Calculations with PET-OMat-S in UPET 0.3.1 search 10 crystals that contain zinc for a mean nearest-neighbour distance of 2.50 Å, within 0.04 Å. One candidate is calculated at a time.

The table below gives the known mean atomic mass of every candidate.

| candidate | mean atomic mass (u) |
|---|---|
| Ta2ZnGe (Pmmm) | 125 |
| HfZn (CsCl type) | 122 |
| Mg2ZnCdO4 (P4/mmm) | 36 |
| Zn6WTeN8 (Pm) | 51 |
| ZnGeN2 (Pmc2_1) | 42 |
| Mg2Zn2SeS3 (P1) | 44 |
| Mg6Zn2CN (P4/mmm) | 30 |
| ZnBeS2 (R3m) | 35 |
| Zn4CBr4 (I4/mmm) | 66 |
| MnZnBe4 (F-43m) | 26 |

Earlier results for crystals that contain zinc show that those with a higher mean atomic mass mostly have a larger mean nearest-neighbour distance. This trend guided the choice of candidates. First, Mg2Zn2SeS3 is tried. It gives a mean nearest-neighbour distance of 2.41 Å. This falls short of the target. Zn6WTeN8 is chosen next, since its mean atomic mass of 51 u is higher. The result is 1.97 Å. For Zn6WTeN8, the value went the wrong way. So the mean atomic mass alone does not decide the result. The search goes on. To bring the value up, the next candidate should have a higher mean atomic mass. The choice is HfZn, at 122 u, which gives 2.86 Å. The result is above the target. So the next candidate has a lower mean atomic mass: Zn4CBr4, at 66 u. It gives 2.51 Å. This is the crystal that was looked for. No further crystals were checked.